### Band gap of BaSrZr2O6 (P4/mmm) as a function of pressure

This run series determines the pressure at which the band gap of BaSrZr2O6 (P4/mmm) reaches 5.845 eV, within 0.005 eV. Each run is a PBE0@PBE calculation in GPAW. PBE was used for an earlier relaxation of the crystal structures. Only the settings 0, 2, 4, 6 and 8 GPa are available for runs.

The first run is at 0 GPa. It gives 5.766 eV. An extreme setting was used first. Its result is too low. This leaves the settings on one side only. The workflow selects 2 GPa from them and obtains 5.793 eV. A linear estimate from the last two runs puts the target near 5.9 GPa. The closest setting that can be used is 6 GPa. It gives 5.842 eV. The result matches the target of 5.845 eV within the tolerance. No further runs are needed.